**Screening crystals of space group R3m that contain phosphorus by bulk modulus**

Using PBE in VASP 6.6.1, we search 13 crystals of space group R3m that contain phosphorus for one with a bulk modulus of 77.1 GPa, allowing a deviation of 3.0 GPa. Candidates are calculated one at a time.

The table below collects the mean nearest-neighbour distance of the candidates, taken from earlier calculations.

| candidate | mean nearest-neighbour distance (Å) |
|---|---|
| In4As3P | 2.641 |
| In2AsP | 2.607 |
| B2PN | 1.694 |
| AlIn4As4P | 2.588 |
| Al2In3As4P | 2.524 |
| Al4SbAsP2 | 2.439 |
| Al2Ga3As4P | 2.452 |
| Al5As2P3 | 2.406 |
| Ga2In3As3P2 | 2.518 |
| Ga4SbAsP2 | 2.438 |
| Al4GaAs4P | 2.451 |
| In4SbAsP2 | 2.633 |
| B4SbAsP2 | 2.016 |

Earlier results for crystals of space group R3m that contain phosphorus show that those with a larger mean nearest-neighbour distance mostly have a lower bulk modulus. We use this to guide the choice of the next candidate. First, we calculate AlIn4As4P. The result is 53.4 GPa. The value falls short of the target, so we go to a smaller mean nearest-neighbour distance. For Al4GaAs4P (mean nearest-neighbour distance 2.451 Å), the result is 68.9 GPa. Drawing a straight line through the previous two points, the target should be near a mean nearest-neighbour distance of 2.379 Å. The nearest remaining candidate is Al5As2P3, at 2.406 Å, which gives 76.2 GPa. With a result this close to 77.1 GPa, this crystal is the answer, found after three runs.